The task is to find the share of P replaced by As at which GaP (zinc blende) has a volume per atom of 22.10 Å³, to within 0.10 Å³. I use PET-MAD-S 1.6 in UPET for the runs. The available settings are 0, 25, 50, 75 and 100 %. I cannot run the calculation at any other value.

The first run, at 25 %, gives 20.85 Å³. Too low so far. I need a second point to see the direction, and the run at 75 % gives 22.16 Å³. That is within the tolerance, so the search stops here.